This search covers 12 films that contain cadmium. The target is an ionisation energy of 4.9 eV, within 0.1 eV. We run PBE+D3(BJ) in CP2K 2026.2 for one candidate at a time.

For each candidate, the mean nearest-neighbour distance is known from earlier work. Here are the values.

| candidate | crystal structure | film | mean nearest-neighbour distance (Å) |
|---|---|---|---|
| CaCd2P2(11-20) | P-3m1 | 4.3 Å | 2.6624 |
| CdSe(10-10) | wurtzite | 11.2 Å | 2.6218 |
| ZnCdTeS(110) | – | 9 Å, S at the surface | 2.4708 |
| SrCd2Sb2(11-20) | – | 9 Å, Sb at the surface | 2.9583 |
| ZnCdTe2(110) | I-42d | 11.1 Å | 2.6748 |
| SrCd2SbP(11-20) | – | 9 Å, P at the surface | 2.7862 |
| CdSiAs2(11-20) | R3m | 4.1 Å | 2.3849 |
| SrCd2SbAs(11-20) | – | 9 Å, As at the surface | 2.8531 |
| CaCdAsBr(11-20) | P-6m2 | 4.8 Å | 2.7360 |
| ZnCdTeSe(110) | – | 9 Å, Se at the surface | 2.5530 |
| CdS(10-10) | wurtzite | 7.1 Å | 2.4872 |
| ZnCdSeS(11-20) | R3m | 8.1 Å | 2.3879 |

Among films that contain cadmium, the ionisation energy is mostly lower where the mean nearest-neighbour distance is larger. This is known from earlier results. We choose candidates with it in mind.

The first candidate is ZnCdTeS(110). The calculation gives 5.4 eV. The result is too high. Next comes a crystal with a larger mean nearest-neighbour distance. We take CdSe(10-10) (2.6218 Å) and get 5.7 eV. CdSe(10-10) gives a result further from the target. This contradicts the rule of thumb. Other things besides the mean nearest-neighbour distance matter. We keep searching. A crystal with a larger mean nearest-neighbour distance was needed after this high value, and SrCd2SbP(11-20), at 2.7862 Å, was calculated, giving 3.6 eV. A straight line through the last two results puts the target at a mean nearest-neighbour distance of about 2.6844 Å. Of the crystals left, ZnCdTe2(110) comes nearest, with 2.6748 Å. It gives 5.2 eV. The value is above the target. So the next crystal should have a larger mean nearest-neighbour distance. CaCdAsBr(11-20) has 2.7360 Å, and it gives 4.8 eV. The search ends here, after five runs. This is the crystal we looked for.